The basal-plane thermal expansion coefficient at 300 K across crystals of space group P-3m1 and the crystal closest to a target

Which of these 11 crystals of space group P-3m1 has a basal-plane thermal expansion coefficient at 300 K of 10.65 ×10⁻⁶/K, within 0.30 ×10⁻⁶/K? We calculate the basal-plane thermal expansion coefficient at 300 K one candidate at a time with PBEsol in VASP 6.6.1. Earlier calculations provide the Debye temperature for every candidate, listed in the following table.

| candidate | elastic Debye temperature (K) |
|---|---|
| Hf2TiC3 | 610.29 |
| BaMg2P2 | 388.39 |
| Hf2TaC2N | 560.22 |
| Al2Ni | 475.34 |
| Sc2GaN3 | 709.88 |
| BaMg2Bi2 | 198.25 |
| TaMoC2 | 629.31 |
| BaMg2As2 | 318.20 |
| IrRu | 442.33 |
| CaMg2Bi2 | 219.14 |
| BaMg2Sb2 | 249.33 |

In earlier results for crystals of space group P-3m1, the basal-plane thermal expansion coefficient at 300 K was mostly smaller where the Debye temperature was higher. This tells us which candidate to try next.

For Hf2TiC3, the first candidate, the basal-plane thermal expansion coefficient at 300 K is 5.71 ×10⁻⁶/K. Since that is too low, we choose BaMg2P2, with a lower Debye temperature of 388.39 K, and obtain 10.66 ×10⁻⁶/K. That matches the target 10.65 ×10⁻⁶/K within the tolerance, so this is the crystal we wanted.